This search looks for the strain along [001] under uniaxial stress giving Si4Ge3SnC2 (Cm) a transverse strain of -0.58 %, with a tolerance of 0.06 %. Each run is a SevenNet-l3i5 calculation in SevenNet. Only -2, -1, +1 and +2 % are on offer as run settings.

The first run, at -2 %, gives 0.63 %. +1 % was chosen next because a crystal that is stretched in one direction usually shrinks across it and the last value was too high. It comes out at -0.29 %.

A straight line through the last two runs reaches the target at about +1.9 %. The nearest setting available is +2 %, which gives -0.58 %. That is near enough to -0.58 %. Search finished after three runs.